# Searching crystals that contain palladium for a given maximum atomic spin moment

The question is which of 11 crystals that contain palladium has a maximum atomic spin moment of 1.655 μB, within 0.100 μB. To answer it, the maximum atomic spin moment is calculated with PBEsol in FLEUR MaX-R8.1, one candidate after the other.

The density of states near the Fermi level of each candidate is known from earlier calculations and is listed below.

```
candidate             DOS within 0.2 eV of the Fermi level (states/eV per atom)
MnFe6PdPt2 (P4mm)                                                          0.89
Co6CuPd (Pmm2)                                                             0.96
CoPd (CsCl type)                                                           1.62
Fe2PdPt (Pmmm)                                                             0.64
Fe3PdN (Pm-3m)                                                             0.89
VPd3 (I4/mmm)                                                              0.83
Mn2Fe2Ni3Pd (P4mm)                                                         0.80
NiPd (Pmmn)                                                                1.57
Fe2Ni5Pd (Pmmm)                                                            0.75
FePd3 (Cu3Au type)                                                         0.85
Fe5Co2PdPt2 (P4/mmm)                                                       0.74
```

The choice here is guided by earlier results for crystals that contain palladium: a higher density of states near the Fermi level mostly comes with a smaller maximum atomic spin moment.

The search begins with Mn2Fe2Ni3Pd. Its maximum atomic spin moment is 3.380 μB.

Too high. A higher density of states near the Fermi level should help, so NiPd (1.57 states/eV per atom) comes next and yields 0.819 μB.

Too low. A lower density of states near the Fermi level should help, so Co6CuPd (0.96 states/eV per atom) comes next and yields 1.705 μB.

The result is close enough to 1.655 μB, so this crystal is the one the search was looking for.